Finding the volume per atom that gives Zr (Pm-3m) the desired pressure

This section follows a search for the volume per atom that brings the pressure of Zr (Pm-3m) to 4.4 GPa, with a tolerance of 1.0 GPa, based on LDA runs in VASP 6.6.1. Runs are available at 19.798, 21.797, 22.705, 22.805, 23.614 and 24.522 Å³ and at no other settings, which means the setting in question can only be one of these.

A first calculation at 23.614 Å³ yields −2.2 GPa. It is known that a smaller volume means a higher pressure. With the current value too low, this pointed the search toward 22.705 Å³, and the run there gave 0.8 GPa.

A straight line through the last two runs reaches the target at about 21.61 Å³, so the nearest available setting, 21.797 Å³, is taken next and gives 4.3 GPa. After three runs, the setting 21.797 Å³ gives 4.3 GPa and thus meets the target of 4.4 GPa.